# Tuning the minimum direct gap of ZrSeS (P3m1) by varying the biaxial strain in the (0001) plane

For ZrSeS (P3m1), the biaxial strain in the (0001) plane was varied to bring the minimum direct gap to 1.55 eV, within 0.01 eV. Each run was an MS1 calculation in VASP. For the geometry, structures that had previously been relaxed with r2SCAN+D3(BJ) were used. The only settings at which runs could be carried out were 0, +1, +2 and +3 %.

At 0 %, the first calculation gave 1.61 eV. With the first result too high at the outermost setting, only one direction was left to search. I then ran +2 %, and it gave 1.48 eV. A straight line through the last two runs reached the target at about +0.9 %. The nearest available setting was +1 %, which gave 1.55 eV. As this was close enough to 1.55 eV, the search was finished.